Which biaxial strain in the (001) plane gives Si7Ge (P-43m) a strain normal to the plane of 2.154 %, within 0.200 %? Calculations with PET-MAD-S 1.6 in UPET 0.3.1 settle this. We pick the answer from -2.4, -1.2, +1.2 and +2.4 %, because those are the only settings we can run.

At -1.2 %, the first calculation yields 1.045 %. The current value is too low. Physics tells us that a crystal that is stretched in a plane usually gets thinner across it. On that basis we pick -2.4 % next and get 2.069 %. With this result inside the tolerance, the search is complete.